# The minimum direct gap of crystals that contain chlorine and the search for a set value

The task: find, among 13 crystals that contain chlorine, one with a minimum direct gap of 2.23 eV, to within 0.10 eV. Each candidate is calculated separately with HSE06@PBE in GPAW. Before these calculations, the structures had been relaxed with PBE+D3(BJ).

The table below gives the mean atomic mass of all candidates. These values are known beforehand.

```
candidate	structure	mean atomic mass (u)
Ca2CdSnCl8	P4mm	50
AsPN2Cl4	Cm	34
LiGaCl4	C2/m	36
ZrCl4	P2/c	47
BiSbI3Cl3	P3	102
Au2BrCl	I4_1md	127
Cd2HgCl6	C2/m	71
Cd2BrCl3	P3m1	69
Cs2CaH2Cl2	P4/mmm	54
BeCl2	CdI2 type	27
NbCl4	C2/m	47
TaBiCl8	P2	67
Ga2Te2ICl	P2/m	93
```

For crystals that contain chlorine, a higher mean atomic mass mostly means a smaller minimum direct gap. We use this to choose the next candidate.

For LiGaCl4, the first candidate, the minimum direct gap is 4.50 eV.

Above the target. Next candidate: Cd2HgCl6, with a higher mean atomic mass of 71 u. Result: 4.02 eV.

Too high. We move to a higher mean atomic mass and pick BiSbI3Cl3, whose mean atomic mass is 102 u. This gives 2.88 eV.

From a straight line through the two most recent points, a mean atomic mass of about 120 u is expected to meet the target. Among those left, Au2BrCl (127 u) is nearest, and its result is 2.19 eV.

That matches the target. The search stops here.